### Search over pressure for a target bulk modulus of Li2S (antifluorite)

The question addressed is at which pressure the bulk modulus of Li2S (antifluorite) reaches 54 GPa, within 2 GPa. This is answered by PBEsol calculations in Quantum ESPRESSO. Only the settings 0, 3, 6 and 12 GPa are available for the runs.

A first run was made at 0 GPa, giving 42 GPa. As the value from the first run, made at the edge of the available settings, was too low, only settings on one side are left to be considered. The run with 3 GPa gives 53 GPa. The result lies within the tolerance of the target, and no further runs are made. In total, two runs were required.